A search was made for the biaxial strain in the (0001) plane at which the volume per atom of Si7C3 (R3m) equals 13.9 Å³ to within 0.1 Å³, using MEAM as implemented in LAMMPS 22 Jul 2025. Calculations are available only at -1.5, -0.75, +0.75 and +1.5 %, so the search is confined to these settings.

Starting at +1.5 %, the calculation gives 14.4 Å³. Because stretching a crystal usually gives it more volume, a result that is too high points to the side of the range where −0.75 % lies, and the run at that setting gave 13.9 Å³. The target is thus reached at −0.75 %, where the calculation gives 13.9 Å³.